Screening crystals of 5 elements for a given effective hole mass

The search looks among 12 crystals of 5 elements for one with an effective hole mass of 1.68 mₑ, within 0.10 mₑ. Each candidate is calculated in turn with PBEsol in ABINIT. For each candidate, the band gap was calculated earlier. These values appear below.

\begin{tabular}{lrr}
\hline
candidate & structure & band gap (eV) \\
\hline
Ba2BiSbCl2O4 & Amm2 & 2.954 \\
CaYScTe2Se2 & P2/m & 0.467 \\
LuYScAlO6 & R3 & 4.404 \\
HfSiGeSnO8 & I-4m2 & 2.247 \\
Al3GaSbAs2P & Pm & 0.573 \\
AlGa2InAs2P2 & Pm & 0.400 \\
ZrSiGeSnO8 & Pm & 1.808 \\
SiGeSnCO8 & Imm2 & 2.053 \\
Li4Ti2SiGeO10 & P-4m2 & 3.521 \\
ZrHf2Si4SnO16 & P-4m2 & 3.240 \\
YAl2Ga2InN6 & P1 & 1.895 \\
ZrHfSnPb3O9 & Pm & 2.699 \\
\hline
\end{tabular}

In crystals of 5 elements, the band gap and the effective hole mass mostly rise together, as earlier results show. Those with a larger band gap thus tend to have a larger effective hole mass. This guided the search.

The search begins with AlGa2InAs2P2, which gives 0.15 mₑ. The value is too low. The search moves to a larger band gap. SiGeSnCO8, with 2.053 eV, gives 2.83 mₑ. A linear estimate from the last two results gives a band gap of about 1.344 eV. The closest remaining crystal is ZrSiGeSnO8, at 1.808 eV. Its result is 1.69 mₑ. The crystal meets the condition. The search took three runs.